The task is to find the number of layers that gives LiBiBr2Cl2 (Cmmm) a band gap of 4.380 eV within 0.020 eV. Each run is a PBE0@PBE calculation in GPAW. Before these calculations, the structures had been relaxed with PBE+D3(BJ). Runs are restricted to the following settings: 1, 2, 3 and 5 layers.

The first run is at 3 layers and gives 4.198 eV.

This falls short of the target. A second run at 1 layer is needed to see which way to move, and it gives 4.598 eV.

The target lies between the results at 1 layer and 3 layers, so the next run is at 2 layers, between the two. It gives 4.377 eV.

That result is within the tolerance of the target, which ends the search.

Here are all the runs described above, in the order they were made:

| layers | band gap (eV) |
|---|---|
| 3 | 4.198 |
| 1 | 4.598 |
| 2 | 4.377 |